A target effective electron mass among crystals of two elements

The aim is to find which of 11 crystals of two elements has an effective electron mass of 0.261 mₑ, within 0.010 mₑ. The effective electron mass is calculated for one candidate at a time with r2SCAN in the unnamed code.

Earlier calculations give the following values of band gap for the candidates.

```
candidate    structure  band gap (eV)
Nb2O5             Pmmn            2.8
Cu2Se            Pn-3m            1.9
GeO2            P2_1/c            3.9
SiO2            P6_422            6.3
RuS2              Pa-3            0.9
Ta2O5             Pmmn            2.9
Si7Ge3             R3m            0.7
RbH          rock salt            3.3
Si3N4            Fd-3m            4.0
BN         zinc blende            5.0
Si3N4             P31c            5.3
```

The next candidate was chosen using a trend from earlier results for crystals of two elements: a larger band gap mostly goes with a larger effective electron mass. The first calculation, for SiO2, gives 0.524 mₑ. The value lies above the target. The next candidate, Nb2O5, has a smaller band gap of 2.8 eV and gives 0.684 mₑ. The result of Nb2O5 goes against the rule of thumb and lies further from the target, so the band gap does not explain everything. The search continues. Since the value is too high, the next candidate is Si7Ge3, with a smaller band gap of 0.7 eV. Its result is 0.264 mₑ. The result matches the target of 0.261 mₑ within the tolerance, so this crystal is the one sought.